Search over strain along [111] under uniaxial stress for a target density of states near the Fermi level of V3Ge (Pm-3n)

The task was to determine at which strain along [111] under uniaxial stress V3Ge (Pm-3n) has a density of states near the Fermi level of 1.375 states/eV per atom to within 0.006 states/eV per atom. I answered it with r2SCAN runs in VASP 6.6.1. Calculations can be carried out at 0, +1, +2 and +3 % and at no other setting.

I started at 0 % and obtained 1.409 states/eV per atom. I started at the end of the available range and got a value that was too high. That leaves only the settings on one side, and I continued with +1 %, which gave 1.394 states/eV per atom. A straight line through the last two runs reaches the target at about +2.3 %. The nearest available setting is +2 %, which gave 1.363 states/eV per atom. This search stops without a setting that meets the tolerance. The target of 1.375 states/eV per atom falls between the results of the adjacent settings +1 % and +2 %, and neither is close enough. The best available is +2 %, which gave 1.363 states/eV per atom. A linear estimate between them places the target at about +1.6 %.